Calculations with PET-OMat-S in UPET are used to find the biaxial strain in the (0001) plane that brings the volume per atom of GaIn2P3 (P3m1) to 24.95 Å³, within 0.03 Å³. Calculations can be done at 0, +0.5, +1 and +1.5 % and at no other setting.

The first value, obtained at 0 %, is 24.58 Å³. It is known that stretching a crystal usually gives it more volume. With the current value too low, the search continues at +0.5 %, which yields 24.76 Å³.

A linear estimate from the last two runs puts the target at about +1.03 %. The nearest available setting, +1 %, gives 24.95 Å³. This is within the tolerance, and the search ends.